# Selecting from crystals of space group P2/m by bulk modulus

There are 14 crystals of space group P2/m to choose from. We want a bulk modulus of 149.09 GPa, with a tolerance of 5.00 GPa. SevenNet 0.13.0 computes one candidate at a time with SevenNet-l3i5.

Earlier calculations give the volume per atom of each candidate. The table lists these values.

```
candidate   volume per atom (Å³)
HfWMo2N4                   10.54
FeCo2Pt                    12.62
Zr3GeO8                    12.43
Ti6P5C                     14.55
AlGaSnO5                   11.70
FeCo2Pd                    12.56
TiRu3O8                    10.74
SrCaMg4Bi4                 31.87
MnCrB8                      7.34
FeCo2Ni                    11.18
GaInAg2O4                  13.98
YAl2GaN4                   10.31
TaNb3O8                    12.26
NiMo                       13.30
```

Among crystals of space group P2/m, a larger volume per atom mostly goes with a lower bulk modulus. Earlier results show this. We use it to pick the next candidate.

First candidate: YAl2GaN4, with a bulk modulus of 213.57 GPa. This is too high. So a crystal with a larger volume per atom comes next. That is Ti6P5C, with a volume per atom of 14.55 Å³. It gives 142.91 GPa. The linear estimate from the last two results is a volume per atom of about 14.18 Å³. The closest remaining candidate is GaInAg2O4, with 13.98 Å³. Its result is 117.87 GPa. GaInAg2O4 did not behave as expected. Its value moved away from the target. The volume per atom alone does not decide the result. We continue. Since the result falls short of the target, the next candidate should have a smaller volume per atom. FeCo2Ni, at 11.18 Å³, is selected and yields 157.13 GPa. Draw a straight line through the last two points. It meets the target near a volume per atom of 11.75 Å³. AlGaSnO5 is closest, at 11.70 Å³, and yields 149.62 GPa. This matches the target of 149.09 GPa. The crystal sought is found after five runs.